For KBrO3 (R3m), a minimum direct gap of 4.200 eV is wanted, within 0.030 eV. The thickness of a film with (11-20) faces that gives it is found from PBE+D4 calculations in CP2K. Calculations can be carried out at 5.9, 8.9, 11.8 and 14.8 Å, and at no other settings.

The first run is made at 14.8 Å. It gives 3.593 eV.
Too low a value was returned by the first run. That run had been made at an extreme setting. For this reason the remaining candidates all lie on one side, and 11.8 Å is taken next. The result is 3.714 eV.
The last step went the right way, but not far enough. So 8.9 Å is tried, further on. It gives 3.851 eV.
The last change helped, but not enough. So the search goes further, to 5.9 Å. There, 4.207 eV is found.
The target of 4.200 eV is therefore reached within the tolerance. The search stops here.

For reference, the runs are tabulated below in the sequence in which they were performed.

| thickness (Å) | minimum direct gap (eV) |
|---|---|
| 14.8 | 3.593 |
| 11.8 | 3.714 |
| 8.9 | 3.851 |
| 5.9 | 4.207 |